**Finding the biaxial strain in the (001) plane that gives YNiBi (half-Heusler) a set minimum direct gap**

For YNiBi (half-Heusler), the biaxial strain in the (001) plane that gives a minimum direct gap of 0.6 eV, within 0.1 eV, is sought with G0W0@PBE calculations in VASP. The geometries come from an earlier relaxation with r2SCAN. Available settings for runs: -2, -1, 0 and +1 %, and none in between.

Run one: 0 %, with 0.8 eV. The value exceeds the target, and the right direction is not yet clear. At +1 %, the result is 0.6 eV. This is within tolerance of the target, 0.6 eV, and the search ends after two runs.